### Search among crystals that contain selenium for a given Debye temperature

The task is to find, among 10 crystals that contain selenium, one whose Debye temperature is 247.96 K within 4.00 K. Calculations use PET-MAD-S 1.6 in UPET, one crystal at a time. Known mean atomic masses of the candidates:

| candidate | structure | mean atomic mass (u) |
|---|---|---|
| Mg4CdSe4S | Imm2 | 55.76 |
| Hg6TeSe3S2 | Pm | 136.01 |
| La2SeNF | C2/m | 77.96 |
| Ge2Se3S | C2 | 69.04 |
| Zn3Hg3Te4Se2 | P3m1 | 122.19 |
| Zn2AlAgSe4 | I-42m | 72.69 |
| TiZnCu2Se4 | I-42m | 69.53 |
| Pb2SeS | R-3m | 131.36 |
| Sn2SeS3 | R-3m | 68.76 |
| Ge4Te3SeS4 | R3m | 73.38 |

Earlier results for crystals that contain selenium show that those with a higher mean atomic mass mostly have a lower Debye temperature. This guides the choice here.

1. TiZnCu2Se4 is run first and yields 223.06 K.
2. To bring the value up, Mg4CdSe4S follows, whose mean atomic mass of 55.76 u is lower. Result: 251.65 K.

The match to 247.96 K identifies this crystal as the one sought. Two runs were made in all.